The aim is to determine at which strain along [001] under uniaxial stress the volume per atom of Ag3W4 (Fmm2) reaches 16.396 Å³, within 0.020 Å³. This is addressed with calculations at the PBE level in the unnamed code. Calculations are available only at -4.5, -3, -1.5 and 0 %.

Starting at 0 %, the calculation gives 16.716 Å³. Because stretching a crystal usually gives it more volume, a value that is too high points to -3 % as the next setting. This run gives 16.459 Å³.

The direction of the last step was correct, but its size was not sufficient. A run further on, at -4.5 %, yields 16.351 Å³. The target of 16.396 Å³ lies between the results for -4.5 % and -3 %, which are neighbouring settings, but neither result is within the tolerance. The closer of the two is -4.5 %, with 16.351 Å³. Linear interpolation between the two results reaches the target at about -3.9 %.